## The density of Zr2HfNbO8 (P-4m2) as we varied the pressure

What we set out to find was the pressure that brought the density of Zr2HfNbO8 (P-4m2) to 7.870 g/cm³ within 0.020 g/cm³, using PBEsol calculations in GPAW. Only the settings 0, 4, 8 and 12 GPa are admissible for the calculations.

We started at 0 GPa and got 7.463 g/cm³. Since pressure raises the density, and our value was too low, we went to 8 GPa next. It came out at 7.739 g/cm³. From the last two runs, a linear estimate gave about 11.8 GPa. We could not run exactly there, so we took 12 GPa and got 7.862 g/cm³. This was close enough to 7.870 g/cm³, so no further runs were needed.